### Finding the biaxial strain in the (10-10) plane at which Si3Ge7 (R3m) has the desired density

For Si3Ge7 (R3m), the biaxial strain in the (10-10) plane is sought at which the density equals 4.21 g/cm³ to within 0.01 g/cm³. The calculations use GFN1-xTB in tblite 0.8.0. Runs can be carried out at the following settings only: -1.6, -0.8, 0, +0.8 and +1.6 %.

The initial run at 0 % gives a value of 4.17 g/cm³.

It is known that stretching a crystal usually lowers its density. With the current value too low, this points to -0.8 % as the next setting, which gives 4.21 g/cm³.

This is within the tolerance, and the search ends here.